## Minimum optical phonon frequency of ZrSiC2 (R3m) versus biaxial strain in the (0001) plane: search for a target value

Target: a minimum optical phonon frequency of 145.48 cm⁻¹ for ZrSiC2 (R3m), within 0.80 cm⁻¹. The biaxial strain in the (0001) plane is varied, and each run is calculated with PBEsol in Quantum ESPRESSO. The available settings are limited to 0, +1.2, +2.4 and +3.6 %.

The first run, at 0 %, gives 128.54 cm⁻¹.
With the value of the first run too low at the extreme setting, the search can proceed in one direction only. It continues with +1.2 %, giving 134.26 cm⁻¹.
A straight line through the two latest results meets the target near +3.6 %, so +3.6 % is run next. It gives 145.01 cm⁻¹.
This lies within the tolerance, and the search is complete.

All runs described above, in the order performed:

| strain (%) | min. optical phonon at Γ (cm⁻¹) |
|---|---|
| 0 | 128.54 |
| 1.2 | 134.26 |
| 3.6 | 145.01 |